This entry documents a search among 13 films with (001) faces for a band gap of 4.12 eV (tolerance 0.10 eV), evaluating candidates individually with PBE in VASP.

Earlier calculations give the following values of mean nearest-neighbour distance for the candidates.

\begin{tabular}{lrrr}
\hline
candidate & crystal structure & film & mean nearest-neighbour distance (Å) \\
\hline
SiO2(001) & rutile & 5.4 Å & 1.685 \\
TiO2(001) & Pnma & 13.6 Å & 1.855 \\
LaY2Te3(001) & – & 10 Å, Y at the surface & 3.076 \\
MgHf2O5(001) & Cmcm & 15.7 Å & 1.986 \\
Ti3Se2O4(001) & – & 7 Å, Se at the surface & 2.056 \\
GaN(001) & rock salt & 8.5 Å & 2.109 \\
Ni2Cu3(001) & C2/m & 8.0 Å & 2.448 \\
TaNb2C3(001) & Immm & 4.8 Å & 2.181 \\
Sc2AlN3(001) & Immm & 18.5 Å & 2.109 \\
VO2(001) & rutile & 4.3 Å & 1.812 \\
GeO2(001) & P4\_2/mnm & 8.7 Å & 1.839 \\
NiCu3Pt(001) & – & 13 Å, Ni at the surface & 2.515 \\
ZrTiO4(001) & P2\_1 & 10.3 Å & 1.973 \\
\hline
\end{tabular}

For films with (001) faces, earlier results indicate that mean nearest-neighbour distance and band gap mostly move in opposite directions. Candidates with a larger mean nearest-neighbour distance are therefore expected to have a smaller band gap.

The first candidate is TaNb2C3(001), with a band gap of 0.00 eV. Too low, so the search moves to a smaller mean nearest-neighbour distance. VO2(001), with 1.812 Å, gives 0.00 eV. This result is too low. A crystal with a smaller mean nearest-neighbour distance is therefore next. This is SiO2(001), with a mean nearest-neighbour distance of 1.685 Å. It gives 4.12 eV. This crystal is the one that was sought, and the search ends here.